The objective was a mean nearest-neighbour distance of 2.777 Å (tolerance 0.010 Å) for NaCl (rock salt), adjusted through the share of Na replaced by Li. Runs were done in GPAW with r2SCAN. Runs were possible only at 0, 25, 50 and 75 %.

A first calculation at 75 % returned 2.635 Å. The search started from an end setting, where the value was found to be too low. This left settings on one side only. 25 % followed and yielded 2.752 Å. The step had not gone far enough. Going on to 0 % gave 2.800 Å. Although 2.777 Å fell between the results for 0 % and 25 %, neither was within the tolerance, and these two settings were adjacent. The closest run was 0 %, which gave 2.800 Å. By linear interpolation, the target corresponded to about 12 %.